The task is to find, among 9 crystals that contain selenium, a crystal whose band gap lies within 0.10 eV of 0.80 eV. Candidates are calculated one after the other with PBEsol+D3(BJ) in SIESTA. The following table lists the formation energy of each candidate, taken from earlier calculations.

```
candidate           formation energy (eV/atom)
MgHg3Se2S2 (R3m)                       -0.5229
Ga2SeS (R3m)                           -0.6448
Cd2TeSe (Pmn2_1)                       -0.3405
Cd3HgSe2S2 (Pmm2)                      -0.4886
Zn3HgTe2Se2 (P3m1)                     -0.2060
MgBeSe2 (P6_3mc)                       -0.8264
Na4Mg2SeS3 (Fmm2)                      -1.2138
Zn2HgTe2Se (I-4m2)                     -0.1770
Zn5SeS4 (I-4m2)                        -0.7652
```

Since earlier results for crystals that contain selenium show that those with a higher formation energy mostly have a smaller band gap, the formation energy of each candidate offered a guide to where its band gap would lie.

MgHg3Se2S2 is calculated first. Its band gap is 0.00 eV.

The result is too low. Turning to a lower formation energy, the next candidate is Zn5SeS4 (-0.7652 eV/atom), which gives 2.14 eV.

A straight line through the last two results puts the target at a formation energy of about -0.6135 eV/atom. Of the candidates left, Ga2SeS comes nearest (-0.6448 eV/atom), and it gives 1.10 eV.

The search stops without a match. Based on the values obtained so far, a suitable crystal would need a formation energy from -0.6448 eV/atom to -0.5229 eV/atom, and no remaining candidate has one in that range. Of the crystals computed, Ga2SeS came nearest, with 1.10 eV.